The aim is to find the share of Mo replaced by Nb at which Mo (bcc) has a mean nearest-neighbour distance of 2.71 Å, to within 0.01 Å. The runs use PET-OMAD-S in UPET. The settings available for the runs are 0, 25, 50, 75 and 100 %, and no others.

First setting: 100 %. Result: 2.84 Å. The value from the first run, made at the extreme setting, is too high. With only one direction left, we take 50 % next. The result is 2.77 Å. A straight line through the last two runs reaches the target at about 7 %. The nearest available setting is 0 %, which gives 2.71 Å. This meets the target of 2.71 Å within the tolerance. The search is complete.

Here is every run from the steps above, listed in the order we made them.

```
share replaced (%)  mean nearest-neighbour distance (Å)
100                                                2.84
50                                                 2.77
0                                                  2.71
```